**The band gap of crystals of four elements: a targeted screening**

Which of 11 crystals of four elements has a band gap of 2.19 eV, within 0.09 eV? We calculate the band gap one candidate at a time with r2SCAN+rVV10 in VASP 6.6.1. The crystal structures used here had been relaxed beforehand with a different method, PBEsol. For each candidate, the mean atomic mass is already available, as shown in the following table.

| candidate | mean atomic mass (u) |
|---|---|
| Cr2FeRuN (P4/mmm) | 55 |
| ScAlSeS2 (P2/m) | 43 |
| Al2GaInN4 (P-42m) | 37 |
| BaSrTi2O6 (Fm-3m) | 42 |
| TaInGe2O6 (P4/mmm) | 54 |
| AlIn3SbAs3 (Pmm2) | 90 |
| Hf2TiVO8 (Cm) | 49 |
| Mg2SiGeN4 (P2_1) | 26 |
| FeCo2Ni4Pt (P-4m2) | 75 |
| KLiMn3O6 (C2) | 28 |
| Zn4TeSe2S (Pm) | 72 |

Earlier results for crystals of four elements show that those with a higher mean atomic mass mostly have a smaller band gap, and this guided the choice of candidates.

The first candidate is ScAlSeS2, whose band gap comes out as 0.19 eV.

This is too low, so a crystal with a lower mean atomic mass comes next: Mg2SiGeN4, whose mean atomic mass is 26 u. It gives 4.02 eV.

A straight line through the last two results puts the target at a mean atomic mass of about 34 u. Of the remaining candidates, Al2GaInN4 comes closest (37 u), and it gives 2.37 eV.

From the last two results, a linear estimate suggests a mean atomic mass of about 38 u. Among the remaining crystals, BaSrTi2O6 (42 u) lies nearest and gives 2.22 eV.

The search thus ends with this crystal as the one that was sought.